We determine the biaxial strain in its plane at which the electron affinity of BiSbTe3 (single layer) reaches 4.713 eV, within 0.020 eV, using LDA calculations in GPAW 26.7.0. Calculations are available only at 0, +0.5, +1 and +2 %.

We begin at 0 %, which gives 4.556 eV. Because the first run, at the end of the range, produced a value below the target, the search continued on the only side left. The run at +0.5 % gave 4.638 eV. From the last two runs, a linear estimate puts the target at about +0.96 %. The closest available setting is +1 %, which gives 4.718 eV. This value falls within the tolerance, and no further runs are needed.